### In search of the right biaxial strain in the (001) plane: the volume per atom of In3Ni2Pd (Cmmm)

At which biaxial strain in the (001) plane does the volume per atom of In3Ni2Pd (Cmmm) reach 18.727 Å³, within 0.040 Å³? Calculations with r2SCAN in VASP 6.6.1 are used to answer this question. Within this study, a crystal can be computed at 0, +1, +2 and +3 % only.

A first calculation at 0 % yields 18.205 Å³.

It is well established that stretching a crystal usually gives it more volume. As the current result was too low, the setting +2 % was the sensible next choice, and it returned 18.704 Å³.

The result falls within the tolerance, which concludes the search.